Which of 10 crystals of three elements has a bulk modulus of 105.34 GPa, within 6.00 GPa? To answer this, we run PW91 calculations in SIESTA, one candidate at a time. The following table shows the volume per atom of the candidates, which earlier calculations provide.

| candidate | structure | volume per atom (Å³) |
|---|---|---|
| Al2NiRu | P4/mmm | 12.93 |
| MgSnN2 | R3m | 14.84 |
| GaIn2Sb3 | Imm2 | 34.62 |
| Cd2SeS | P4/mmm | 22.39 |
| Cd2SeS | R3m | 27.91 |
| ScH2F | P4/mmm | 15.28 |
| NbMoN2 | P-6m2 | 10.53 |
| LiBiTe2 | R-3m | 29.96 |
| MgSnN2 | P3m1 | 14.84 |
| ZrGeO4 | Cmmm | 11.61 |

Earlier results for crystals of three elements show that those with a larger volume per atom mostly have a lower bulk modulus. I use this to guide the choice. We begin the search with Cd2SeS (R3m). Its bulk modulus comes out as 51.32 GPa. Since the last value is too low, the next candidate is ScH2F, with a smaller volume per atom of 15.28 Å³. We obtain 57.25 GPa. To raise the result, we look for a crystal with a smaller volume per atom. NbMoN2, at 10.53 Å³, gives 324.50 GPa. With the result above the target, we turn to a larger volume per atom. The candidate MgSnN2 (R3m) has a volume per atom of 14.84 Å³ and gives 108.08 GPa. The search stops here, after four runs, because this crystal meets the target closely enough.